### Screening crystals that contain oxygen by volume per atom

Among 10 crystals that contain oxygen, we look for a volume per atom of 12.58 Å³, with a tolerance of 0.40 Å³. The volume per atom is calculated with HSE06 in the unnamed code, one crystal after another. The mean atomic mass is already known for every candidate and is listed below.

| candidate | mean atomic mass (u) |
|---|---|
| Ba2Fe2Se2OF2 (I4/mmm) | 66 |
| Ta2O5 (Cmmm) | 63 |
| Ta3VO10 (P1) | 54 |
| Zn2HgO3 (R-3m) | 63 |
| SrSnO3 (R-3c) | 51 |
| SrRuO3 (cubic perovskite) | 47 |
| Ba4CaO5 (I4/m) | 67 |
| LuYAl2O6 (P4/mmm) | 41 |
| NiO (P4_2/mmc) | 37 |
| V2WO6 (P4_2/mnm) | 42 |

For crystals that contain oxygen, earlier results suggest that the mean atomic mass and the volume per atom tend to rise together. That helps in choosing which candidate to try. We start with Ba2Fe2Se2OF2, which gives 19.36 Å³. This is too high, so we go to a crystal with a lower mean atomic mass: LuYAl2O6, whose mean atomic mass is 41 u. It gives 9.84 Å³. A straight line through the last two points reaches the target at a mean atomic mass near 48 u. The best match left is SrRuO3, with a mean atomic mass of 47 u, which gives 12.01 Å³. A straight line through the last two results puts the target at a mean atomic mass of about 49 u. Of the crystals left, SrSnO3 comes nearest, at 51 u, and gives 13.20 Å³. We did not find the crystal we were looking for. The results and the guiding rule narrow the mean atomic mass down to the range from 47 u to 51 u, yet no untried candidate on our list sits inside it. Of everything computed, SrRuO3's value of 12.01 Å³ came closest.